Crystals that contain oxygen: looking for a chosen mean nearest-neighbour distance

The aim is a crystal with a mean nearest-neighbour distance of 1.816 Å, within 0.020 Å, chosen from 11 crystals that contain oxygen. Candidates are calculated one by one with LDA in SIESTA. I already know the mean atomic mass of all candidates. Here it is:

<table>
<tr><th>candidate</th><th>structure</th><th>mean atomic mass (u)</th></tr>
<tr><td>AuMo2SbO8</td><td>P2</td><td>53</td></tr>
<tr><td>Zn3CdSe4O12</td><td>P-1</td><td>41</td></tr>
<tr><td>SnPb3O4</td><td>P4mm</td><td>101</td></tr>
<tr><td>SiGe3O8</td><td>Immm</td><td>31</td></tr>
<tr><td>ZrHf3O8</td><td>P-4m2</td><td>63</td></tr>
<tr><td>Ca2TiSiO6</td><td>Fm-3m</td><td>25</td></tr>
<tr><td>ZrNbO4</td><td>R-3m</td><td>41</td></tr>
<tr><td>Si3CO8</td><td>C2/m</td><td>19</td></tr>
<tr><td>Sn2PbO3</td><td>P4/nmm</td><td>82</td></tr>
<tr><td>BaZnSO</td><td>Cmcm</td><td>63</td></tr>
<tr><td>Ba2TaAlO6</td><td>Fm-3m</td><td>58</td></tr>
</table>

Earlier results tell me that, for crystals that contain oxygen, the mean nearest-neighbour distance mostly follows the mean atomic mass. This guides which candidate I try next.

To begin, I calculate ZrHf3O8 and obtain a mean nearest-neighbour distance of 2.059 Å.

Too high, then. I move to SiGe3O8, whose mean atomic mass is lower at 31 u, and get 1.823 Å.

The result lies within the tolerance of the target, which makes this the crystal I wanted.